This entry finds the pressure at which the band gap of K2TaNbO6 (P4/mmm) reaches 1.56 eV, within 0.01 eV. Calculations with PBEsol in GPAW supply each value. Before these calculations, a relaxation with PBE fixed the crystal structures. Runs are possible at 0, 5, 10 and 15 GPa only.

Starting at 0 GPa, the calculation gives 1.50 eV. The opening run takes the outermost setting and falls short of the target. No setting lies further out, so the next candidate is 10 GPa. It gives 1.60 eV.

The last two runs, joined by a straight line, point to about 6.0 GPa. The search takes 5 GPa, the nearest available, and obtains 1.55 eV. The value falls within the tolerance of the target, which ends the search.